This part concerns Li2O (antifluorite). Using PET-MAD-S 1.6 calculations in UPET, I search for the pressure at which its lattice parameter a is 4.5733 Å, give or take 0.0100 Å. For this question I am limited to the settings 0, 4, 8, 12 and 16 GPa, and I cannot place runs between them.

I started at 12 GPa, which gives 4.4017 Å.

The value so far was too low. Since pressure usually shortens the lattice parameters, I moved to 4 GPa, on the side this points to, and obtained 4.5084 Å.

A straight line through the last two runs reaches the target at about -0.9 GPa. The nearest available setting is 0 GPa, which gives 4.5726 Å.

With that, the target of 4.5733 Å is met within the tolerance, after three runs in total.

The table below lists all the runs I have described so far, in the order I made them.

| pressure (GPa) | a (Å) |
|---|---|
| 12 | 4.4017 |
| 4 | 4.5084 |
| 0 | 4.5726 |